Let's find the pressure at which the lattice parameter c of PtWSe4 (P2/m) hits 6.642 Å, within 0.001 Å. We use VASP 6.6.1 with rVV10 for each run. Keep in mind that runs are possible only at 0, 0.5, 1 and 1.5 GPa, and at no other setting.

A first run at 0 GPa gives 6.660 Å.
Here the physics tells us where to go: pressure usually shortens the lattice parameters. Our value is too high, so we step to 1 GPa and get 6.648 Å.
A straight line through the two most recent points crosses the target at about 1.50 GPa. Running at the nearest setting, 1.5 GPa, gives 6.642 Å.
That falls within the tolerance, so we are done.

Here are all the runs described above, in the order they were made.

| pressure (GPa) | c (Å) |
|---|---|
| 0 | 6.660 |
| 1 | 6.648 |
| 1.5 | 6.642 |